## Adjustment of pressure to meet a volume per atom specification for Ga2CdS4 (I-4)

Question: at which pressure does the volume per atom of Ga2CdS4 (I-4) reach 22.1 Å³, within 0.1 Å³? Calculations with PBEsol in Quantum ESPRESSO are used to answer it. Only the following settings can be checked: 0, 1.5, 3 and 6 GPa.

Starting at 1.5 GPa yields 21.4 Å³. At this stage the value is too low. Given that pressure lowers the volume per atom, 0 GPa is the setting to try. It returns 22.1 Å³. This lies within tolerance of the target of 22.1 Å³, and the search ends after two runs.